Question: at what biaxial strain in the (0001) plane does the mean nearest-neighbour distance of MgFe4NiO8 (R3m) reach 1.977 Å, within 0.001 Å? I answered this with MACE-MPA-0 calculations in MACE. Only -2.4, -1.6, -0.8 and 0 % can be run, and nothing in between.

The initial calculation at 0 % gives 1.991 Å.

The value so far is too high. Since stretching a crystal usually moves its atoms apart, the next setting to try is -0.8 %, which gives 1.984 Å.

A straight line through the last two runs hits the target at about -1.60 %. The nearest available setting is -1.6 %, which gives 1.977 Å.

The target was 1.977 Å, and this result is within the tolerance, which ends the search.

The table below lists every run from this procedure in the order it was carried out.

```
strain (%)  mean nearest-neighbour distance (Å)
0                                         1.991
-0.8                                      1.984
-1.6                                      1.977
```